# The effective hole mass of crystals of three elements: a targeted search

The question addressed here is which of 12 crystals of three elements reaches an effective hole mass of 0.8 mₑ, allowing a deviation of 0.1 mₑ. Candidates were calculated singly with rSCAN in VASP 6.6.1. Before these calculations, all structures were relaxed with PBE. Earlier calculations provide the minimum direct gap for every candidate, as given in the following table.

| candidate | structure | minimum direct gap (eV) |
|---|---|---|
| LaScO3 | P3m1 | 4.1 |
| ZnSiN2 | Pna2_1 | 4.0 |
| NaS2N | Imm2 | 1.0 |
| Al3GaO6 | Pm | 3.8 |
| HfTiO4 | I-4m2 | 2.8 |
| InBN2 | R3m | 1.0 |
| HfTiO4 | Pc | 3.7 |
| HgPb2S3 | P-3m1 | 0.7 |
| Al2SbAs | R3m | 0.8 |
| LiCuBr2 | P4/mmm | 1.8 |
| HfSnO4 | P2/c | 3.9 |
| Al4Sb3As | P3m1 | 0.6 |

The selection is guided by earlier results for crystals of three elements: in these, a larger minimum direct gap mostly goes with a larger effective hole mass. For HfTiO4 (Pc), the first candidate, the calculated effective hole mass is 1.3 mₑ. The next candidate is HfTiO4 (I-4m2), selected for its smaller minimum direct gap of 2.8 eV, since the previous value was too high. Its result is 2.7 mₑ. Contrary to the rule of thumb, the result for HfTiO4 (I-4m2) moved away from the target, so the minimum direct gap is evidently not the only factor. The search continues. As the result exceeds the target, the search moves to a smaller minimum direct gap. The next candidate, Al4Sb3As (0.6 eV), yields 0.2 mₑ. To raise the result, a candidate with a larger minimum direct gap is needed. LiCuBr2, at 1.8 eV, gives 0.8 mₑ. The search ends with LiCuBr2, whose value of 0.8 mₑ meets the target. In total, four runs were needed.